## Which pressure gives Se2C (rutile) the volume per atom I want

The question here is which pressure gives Se2C (rutile) a volume per atom of 29.566 Å³, within 0.600 Å³. I calculated it with HSE06+D3 in VASP. The only settings available for runs are 0, 1, 2, 3 and 4 GPa.

Starting at 0 GPa, I get 35.695 Å³.
The result so far is too high. Since pressure lowers the volume per atom, I moved to 1 GPa, which gives 29.160 Å³.
The target of 29.566 Å³ is met within the tolerance, and the search stops.